### Finding the pressure that sets the change in volume per atom of K3NaCr2O8 (P-3m1)

The target is a change in volume per atom of -13.7 % for K3NaCr2O8 (P-3m1), with a tolerance of 0.5 %. The pressure is varied, and each setting is calculated with PET-OMat-S in UPET. Only the values 1.5, 3, 4.5 and 6 GPa can be sampled in the calculations.

The first run, at 4.5 GPa, gives -11.1 %.

The result is above the target. A single run cannot show the direction, so the next run is at 6 GPa. It gives -13.6 %.

This result lies close enough to the target of -13.7 %. The search stops after two runs.